The minimum direct gap of Si2CO6 (C2) should come to 8.256 eV, within 0.006 eV. Runs with HSE06 in Quantum ESPRESSO 7.5 search for the biaxial strain in the (001) plane that gives it. Before these calculations, the crystal structures had been relaxed with PBEsol. We can run at 0, +0.5, +1 and +1.5 % only.

A first run at +1.5 % yields 8.215 eV. The opening run took the outermost setting and fell short of the target. This leaves a single direction open. Moving to +1 % gives 8.256 eV. This meets the target of 8.256 eV within tolerance, and no further runs are needed.